**Tuning the mean nearest-neighbour distance of CoRu (Cm) by strain along [001] under uniaxial stress**

Search over strain along [001] under uniaxial stress for CoRu (Cm). Target mean nearest-neighbour distance: 2.477 Å within 0.004 Å. Each run is a PBEsol calculation in VASP 6.6.1. The available settings are -4.5, -3, -1.5 and 0 %. No others can be run.

Starting point: 0 %. Result: 2.498 Å. Stretching a crystal usually moves its atoms apart. The value so far is too high. So −3 % is tried next. It gives 2.451 Å. Drawing a straight line through the two latest runs points to about −1.3 %. So the next run is at −1.5 %, which gives 2.478 Å. This lies within the tolerance. The search ends.